### MnNi2Sb (Heusler): maximum atomic spin moment against share of Ni replaced by Li

Exercise: at which share of Ni replaced by Li does the maximum atomic spin moment of MnNi2Sb (Heusler) reach 3.62 μB, within 0.01 μB? We answer this with PBE calculations in VASP. Consider only 0, 6.25, 12.5 and 25 %, since runs at any other setting are not possible here.

The run at 25 % returns 3.69 μB. At the outermost setting the value is too high. The remaining candidates all lie on one side, and the next is 6.25 %. This run gives 3.62 μB. The value is accepted. In total, two runs were made.